Using revPBE in the unnamed plane-wave code, we look for the volume per atom at which Au (bcc) has a pressure of 13.5 GPa, give or take 1.0 GPa. The settings we can compute are limited to 16.925, 18.207, 19.132 and 19.868 Å³.

At 19.868 Å³, the first run gives −7.3 GPa. With the value too low at this point, the physics helps: a smaller volume means a higher pressure. Following that, the next setting is 19.132 Å³, which gave −4.1 GPa. The last step went the right way but not far enough, so we go further, to 16.925 Å³. That gives 13.6 GPa. We have our answer: 16.925 Å³, with a result of 13.6 GPa. That took three runs.